### Searching crystals of three elements for a wanted density

Using UPET with PET-OMat-S, candidates from 14 crystals of three elements are calculated one by one until the density matches 8.110 g/cm³ within 0.300 g/cm³.

Known in advance is the mean atomic mass of each candidate, as listed here:

| candidate | mean atomic mass (u) |
|---|---|
| ZrSnO3 (cubic perovskite) | 51.6 |
| Hg2TeS (P4/mmm) | 140.2 |
| Si4SnC5 (R3m) | 29.1 |
| Ta2Nb2C3 (R3m) | 83.4 |
| Hf3TaSi8 (C222) | 78.4 |
| Pt3IrSi4 (Cm) | 111.2 |
| HfGeO4 (Pmn2_1) | 52.5 |
| MnNi2Ge2 (Cmcm) | 63.5 |
| Mo2SiGe3 (Pm) | 73.0 |
| LiBeSb (P6_3mc) | 45.9 |
| Ti2Al6Mo (C222) | 39.3 |
| AlIn5As6 (Immm) | 87.6 |
| SiGe5Sn6 (Cm) | 92.0 |
| Al2GaAs3 (Cm) | 58.1 |

To pick the next candidate, we use a trend seen in earlier results for crystals of three elements: a higher mean atomic mass mostly comes with a higher density.

Starting with Mo2SiGe3, the result is 7.746 g/cm³. Since the result is too low, we pick a crystal with a higher mean atomic mass, namely Hf3TaSi8 (78.4 u), and get 8.238 g/cm³. Since the result lies within the tolerance, the search is over and this crystal is the one sought.